Calculations with HSE06 in PySCF, done for one candidate at a time, are used to find which of 14 crystals that contain germanium has a minimum direct gap of 4.19 eV, within 0.10 eV. The crystal structures were relaxed with PBEsol before these calculations. Already available for all candidates is the mean atomic mass, listed here.

```
candidate,mean atomic mass (u)
TiGe (zinc blende),60.2
HfGeO4 (P-4m2),52.5
GeSnO3 (Amm2),47.9
GeSiC2 (P3m1),31.2
Ge2SnTe3 (P-3m1),107.8
SiGeO4 (Cmmm),27.5
SiGe (P2_1/m),50.4
GeSnO4 (Cmmm),42.6
Ge3TeSeS (P3m1),76.1
K2GePbO4 (C2),52.8
SiGe4Sn (Imm2),72.9
Si5Ge (P3m1),35.5
SiGe7 (P-43m),67.1
HfGeO4 (Cmmm),52.5
```

For crystals that contain germanium, earlier results point to a trend: a higher mean atomic mass mostly comes with a smaller minimum direct gap. The choice of candidates follows it.

First comes HfGeO4 (Cmmm), whose minimum direct gap comes out as 3.15 eV. With the value below the target, Si5Ge is tried next for its lower mean atomic mass of 35.5 u. The result is 2.16 eV. The result for Si5Ge moved away from the target, against the rule of thumb, so the mean atomic mass is not all that counts. The search continues. Since the result is too low, the next candidate has a lower mean atomic mass. SiGeO4, with 27.5 u, gives 4.78 eV. Linear estimate from the last two results: a mean atomic mass of about 29.3 u. Nearest among those left is GeSiC2 with 31.2 u. Its result is 4.23 eV. With this crystal found, the search is complete after four runs.